We look for the biaxial strain in the (11-20) plane that brings the Fermi velocity of Mg (hcp) to 9.573 ×10⁵ m/s (tolerance 0.030 ×10⁵ m/s), calculating with PBE in Elk. Relaxation of the structures was done separately, with PBEsol. Calculations can be done at -2.4, -1.6, -0.8 and 0 % and at no other setting.

We start at 0 % and get 9.952 ×10⁵ m/s. We started at the end of the range, and the result came out too high. That leaves settings on one side only. Next is -1.6 %, which gives 9.590 ×10⁵ m/s. Close enough to the target of 9.573 ×10⁵ m/s. The search ends after two runs.